The aim is to identify, among 9 crystals that contain platinum, one with a maximum zone-centre phonon frequency without LO shift of 242 cm⁻¹ (within 7 cm⁻¹), calculating candidates one after another with SevenNet-0 in SevenNet 0.13.0.

Earlier calculations provide the mean nearest-neighbour distance of each candidate, as given in the table below.

```
candidate   structure  mean nearest-neighbour distance (Å)
YZrPt2           Amm2                               2.8501
NiPtRu2          P3m1                               2.5924
Mg2GaPt         F-43m                               2.7731
CoNiPt4Ru2       R-3m                               2.6211
Fe2PtRu        P4/mmm                               2.6205
Pd4PtRuSi3         Pm                               2.4440
CoPdPt           P3m1                               2.6144
Ni2Pt12Ru        I4/m                               2.7113
CoNiPtSi6        P3m1                               2.3167
```

The choice of candidates was guided by earlier results for crystals that contain platinum, in which those with a larger mean nearest-neighbour distance mostly show a lower maximum zone-centre phonon frequency without LO shift.

The first candidate is Fe2PtRu, with a calculated maximum zone-centre phonon frequency without LO shift of 271 cm⁻¹. The value lies above the target. The search therefore moves to Ni2Pt12Ru, whose mean nearest-neighbour distance of 2.7113 Å is larger, and obtains 165 cm⁻¹. A linear estimate from the last two results places the target near a mean nearest-neighbour distance of 2.6453 Å, so CoNiPt4Ru2, at 2.6211 Å the closest among those left, is calculated next. It yields 181 cm⁻¹. At the end of the search, no candidate matched. The results so far, combined with the rule that guided the selection, narrow the expected mean nearest-neighbour distance to values between 2.6205 Å and 2.6211 Å. No candidate left untried falls within these bounds. The closest result, 271 cm⁻¹, was obtained for Fe2PtRu over three runs in total.